Among 8 crystals that contain oxygen, we look for one with a band gap of 1.16 eV, to within 0.05 eV. Each candidate is calculated in turn with LDA+U, using Quantum ESPRESSO 7.5.

The table below gives the volume per atom of the candidates, as found in earlier calculations.

```
candidate	structure	volume per atom (Å³)
CaTiO3	Pnma	10.808
MgZnAl4O8	F-43m	9.249
Mg5CdO6	P-6m2	11.585
Mg5ZnO6	P-6m2	10.726
MgZnO2	P3m1	11.453
VCdO3	Cmcm	15.556
Zn2SiO4	spinel	9.374
Mg3ZnO4	Pm-3m	9.126
```

In earlier results for crystals that contain oxygen, the volume per atom and the band gap mostly move in opposite directions: a larger volume per atom tends to come with a smaller band gap. This informs which candidate we take. Our first choice is CaTiO3. The result is 2.67 eV. The result exceeds the target. Next comes VCdO3, with a larger volume per atom of 15.556 Å³, and it gives 1.15 eV. At 1.15 eV, VCdO3 lies within the tolerance, so the search ends after two runs.